**The share of Sr replaced by Ca required for a set mean nearest-neighbour distance in SrO (rock salt)**

For SrO (rock salt), the mean nearest-neighbour distance depends on the share of Sr replaced by Ca. Using PBEsol in VASP, we search for the share of Sr replaced by Ca that gives 2.5607 Å, within 0.0090 Å. Consider only 0, 25, 50, 75 and 100 %, since runs at any other setting are not possible here.

At 25 %, the calculation yields 2.5289 Å.

This is too low. One run does not show which direction raises the value, so a second run is made at 0 %. It gives 2.5669 Å.

The value is accepted. In total, two runs were made.

An interpolation between the calculated points places an exact 2.5607 Å at roughly 4.1 %.